Goal: among 11 crystals of space group Cm that contain sulfur, find one with a formation energy of -0.2867 eV/atom, within 0.0300 eV/atom. Formation energy is calculated one candidate at a time with r2SCAN in GPAW 26.7.0. Candidates with their known mean atomic mass:

| candidate | mean atomic mass (u) |
|---|---|
| Cd7Te5SeS | 109.71 |
| Zn2CdHgS4 | 71.50 |
| Mg2Ge2Te3Se2S | 76.67 |
| Ge7Te3Se3S | 82.87 |
| Mg5PbTeSe4S | 67.02 |
| Mg6Te4SeS | 63.94 |
| Pb7Te3Se3S | 150.16 |
| MgZn2CdS4 | 49.46 |
| Pb2Sb2Te3S2 | 122.76 |
| Sn7Te3Se3S | 105.91 |
| Cd4TeSe2S | 95.91 |

Earlier results for crystals of space group Cm that contain sulfur show that a higher mean atomic mass mostly comes with a higher formation energy. This guides the choice of candidate.

Run 1, Zn2CdHgS4: -0.7339 eV/atom. This lies below the target. A crystal with a higher mean atomic mass is tried next: Sn7Te3Se3S, at 105.91 u. The result is -0.3224 eV/atom. From a linear estimate, the target lies at a mean atomic mass of about 108.90 u. Cd7Te5SeS has 109.71 u and yields -0.6113 eV/atom. Cd7Te5SeS breaks the rule of thumb. Other factors besides mean atomic mass matter here. Result too low. Next candidate Pb2Sb2Te3S2, mean atomic mass 122.76 u, higher than before. Result -0.2843 eV/atom. Match found after four runs: this is the crystal that was sought.